Here it is shown how the thickness of a film with (110) faces can be found at which the density of states near the Fermi level of HfC (rock salt) equals 0.491 states/eV per atom to within 0.010 states/eV per atom. Each run is a calculation with LDA in Quantum ESPRESSO. The choice of settings is limited, since a run can be set up only at 4.8, 9.7, 14.5 and 19.4 Å.

To begin with, a calculation is made at 14.5 Å. It gives 0.315 states/eV per atom.

The result is too low, but with only one run it is not known which way the setting should be changed. A second run is therefore made at 9.7 Å, and 0.318 states/eV per atom is obtained.

The last step went in the right direction but not far enough. The next run is therefore made further on, at 4.8 Å, and gives 0.491 states/eV per atom.

The difference from the target, 0.491 states/eV per atom, is now within the tolerance, so the search can be ended.